In this exercise I search 9 crystals of three elements for a minimum direct gap of 4.04 eV, within 0.09 eV, calculating one candidate at a time with rSCAN in GPAW 26.7.0. The crystal structures come from an earlier relaxation with PBE.

The following table gives the known mean atomic mass of every candidate.

```
candidate	structure	mean atomic mass (u)
SnSiO4	Cmmm	35.13
ZnSiO3	R32	28.29
Ga2InP3	P3m1	57.86
Ga3SbAs2	Imm2	80.13
Al4Sb3As	P-43m	68.52
Al4As3P	Amm2	45.46
ZrGe3Sn4	P3m1	97.99
TiCO4	I4_1/amd	20.65
YCuS2	I-42d	54.14
```

In earlier results for crystals of three elements, the mean atomic mass and the minimum direct gap mostly move in opposite directions: a higher mean atomic mass usually means a smaller minimum direct gap. I let this guide the search.

My first calculation is for Ga3SbAs2, which gives 0.21 eV. The result is below the target. I therefore choose ZnSiO3, with a lower mean atomic mass of 28.29 u, and get 4.06 eV. With this result I have found the crystal I was looking for.